Which of 11 films that contain tungsten had a surface energy of 2.39 J/m², within 0.07 J/m²? The surface energy was calculated for one candidate at a time with PBE in SIESTA.

The mean nearest-neighbour distance of the candidates had been calculated before, and the values appear in the table below.

| candidate | crystal structure | film | mean nearest-neighbour distance (Å) |
|---|---|---|---|
| Rh3W(0001) | P6_3/mmc | 4.3 Å | 2.5312 |
| W3Mo2(100) | C2/m | 6.5 Å | 2.6231 |
| BaWO4(001) | I4_1/a | 9.7 Å | 1.9620 |
| TaW2(001) | Fmmm | 20.2 Å | 2.7462 |
| TaWMo(100) | Fmm2 | 7.9 Å | 2.6293 |
| WMo(010) | Cmmm | 13.5 Å | 2.7002 |
| W2Mo(001) | I4/mmm | 18.9 Å | 2.7125 |
| WN(11-20) | WC type | 14.4 Å | 2.1665 |
| Ni4W(001) | I4/m | 3.6 Å | 2.4114 |
| NbWMo(010) | Fmm2 | 11.4 Å | 2.7351 |
| WP(110) | I4_1md | 5.7 Å | 2.3986 |

Previous calculations on films that contain tungsten had shown a tendency for the surface energy to be higher when the mean nearest-neighbour distance was larger. That tendency guided which candidate came next.

The calculation for WP(110), the first candidate, gave 1.95 J/m². Too low, and the search moved to a larger mean nearest-neighbour distance, choosing Rh3W(0001) (2.5312 Å), which gave 2.44 J/m². This was the crystal in question, since its value lay within the tolerance of the target.